# Mg2ZnO3 (P-3m1): minimum direct gap against biaxial strain in the (0001) plane

The task is to determine the biaxial strain in the (0001) plane that brings the minimum direct gap of Mg2ZnO3 (P-3m1) to 3.829 eV, allowing a deviation of 0.020 eV. Each run is an r2SCAN+D4 calculation in the unnamed code. Consider only -2.4, -1.2, 0, +1.2 and +2.4 %, since runs at any other setting are not possible here.

The first run, at -2.4 %, gives 4.011 eV. The first value is too high, and it was obtained at an end of the range. Only one direction is left. Setting -1.2 % gives 3.930 eV.

The line through the two most recent results meets the target at roughly +0.3 %. Rounded to an available setting, this is 0 %, giving 3.841 eV. The value is accepted. In total, three runs were made.